In this exercise we search among 12 elemental crystals for one whose density of states near the Fermi level is 0.090 states/eV per atom within 0.020 states/eV per atom. Each candidate is calculated in turn with PBE+D3(BJ) in VASP.

Earlier calculations give the mean nearest-neighbour distance of each candidate, as listed in the table below.

```
candidate	structure	mean nearest-neighbour distance (Å)
Bi	bcc	3.39
Ag	bcc	2.80
As	Cmce	2.49
Al	P6_3/mmc	2.81
Sn	hcp	3.31
Cs	fcc	5.39
Tl	hcp	3.41
Te	C2/m	3.13
S	R-3m	2.54
Cu	fcc	2.52
K	bcc	4.47
Sn	bcc	3.24
```

The search is guided by a trend seen in earlier results for elemental crystals. In these, the ones with a larger mean nearest-neighbour distance mostly have a higher density of states near the Fermi level as well.

We start with Te, for which the calculation gives 0.516 states/eV per atom. Since the result is too high, we choose As, whose mean nearest-neighbour distance of 2.49 Å is smaller. The calculation gives 0.085 states/eV per atom. This is the crystal we were looking for, and it took two runs to find it.